The aim here is to find the pressure at which HgSe (P3_221) has a lattice parameter a of 4.283 Å, give or take 0.006 Å, using calculations with r2SCAN+D3(BJ) in VASP. Any answer has to come from a short list, since runs are available at 0, 0.5, 1 and 2 GPa and nowhere in between.

A first calculation at 1 GPa comes out at 4.255 Å. Because pressure usually shortens the lattice parameters, a value that is too low points towards 0.5 GPa. Running that setting yields 4.284 Å. Close enough to the target of 4.283 Å, that result ends the search.